## A survey of crystals that contain rhodium in search of a wanted density

We want to find, among 12 crystals that contain rhodium, one whose density is 10.2 g/cm³ to within 0.2 g/cm³. Each candidate is calculated in turn with PET-OMAD-S in UPET 0.3.1. The following table gives the known mean atomic mass for every candidate.

| candidate | structure | mean atomic mass (u) |
|---|---|---|
| TiRh | CsCl type | 75.4 |
| Sc2AgRh | P4/mmm | 75.2 |
| K2NaRhF6 | Fm-3m | 31.8 |
| RhTe | NiAs type | 115.3 |
| RhTe | rock salt | 115.3 |
| ScRh3 | Cu3Au type | 88.4 |
| Al3RhRu2 | P-3m1 | 64.3 |
| RhTe | zinc blende | 115.3 |
| RhRu | C2 | 102.0 |
| RhSn | NiAs type | 110.8 |
| AgRh3 | Cu3Au type | 104.2 |
| Li2GaRh | F-43m | 46.6 |

For crystals that contain rhodium, a higher mean atomic mass mostly goes with a higher density, as earlier results show. We use this to choose among the candidates. For TiRh, the first candidate, the result is 8.7 g/cm³. Since the result is too low, we move to ScRh3, whose mean atomic mass of 88.4 u is higher. Its result is 10.1 g/cm³. This crystal is the one we were looking for, found after two runs.